## CdGe2SnO7 (C2): setting the uniaxial stress with the strain along [100] under uniaxial stress

We want to find the strain along [100] under uniaxial stress at which CdGe2SnO7 (C2) has a uniaxial stress of -2.53 GPa, give or take 0.20 GPa. To find it, we run PBEsol calculations in VASP 6.6.1. The available settings are limited to -2, -1, +1 and +2 %.

At +1 %, the first calculation yields 1.23 GPa. Our current value is too high, and more stretching needs more tensile stress. The search therefore moves to -1 %, which gives -1.26 GPa. From a straight line through the previous two runs, the estimate is about -2.0 %. The next run is at -2 %, as near to it as we can get, giving -2.55 GPa. The result falls within the tolerance, so the search is finished after three runs.